Screening crystals of space group P4/mmm that contain molybdenum by elastic constant C11

The goal is an elastic constant C11 of 303.1 GPa, within 6.0 GPa. The candidates are 11 crystals of space group P4/mmm that contain molybdenum. We calculate them one after the other with PET-MAD-S 1.6, using UPET 0.3.1.

Earlier calculations give the formation energy of each candidate. The table lists them.

```json
[
  {"candidate": "Ti2RuMo", "formation energy (eV/atom)": -0.470},
  {"candidate": "Ti2TaMo3", "formation energy (eV/atom)": -0.112},
  {"candidate": "Al5AgWMo", "formation energy (eV/atom)": -0.067},
  {"candidate": "NbRu2Mo", "formation energy (eV/atom)": -0.039},
  {"candidate": "TiRu2Mo", "formation energy (eV/atom)": -0.315},
  {"candidate": "NbMoN2", "formation energy (eV/atom)": -0.630},
  {"candidate": "NbMo3", "formation energy (eV/atom)": -0.058},
  {"candidate": "ZrMoC2", "formation energy (eV/atom)": -0.423},
  {"candidate": "AlMo3", "formation energy (eV/atom)": -0.036},
  {"candidate": "Nb2RuMo", "formation energy (eV/atom)": -0.261},
  {"candidate": "NbMoC2", "formation energy (eV/atom)": -0.280}
]
```

Which candidate comes next? For crystals of space group P4/mmm that contain molybdenum, earlier results help. A higher formation energy there mostly means a lower elastic constant C11.

The first candidate is NbMoN2. The calculation gives 320.5 GPa. This is too high. So we pick a crystal with a higher formation energy: Ti2RuMo, with -0.470 eV/atom. It gives 298.8 GPa. This value is close enough to 303.1 GPa. We have found our crystal.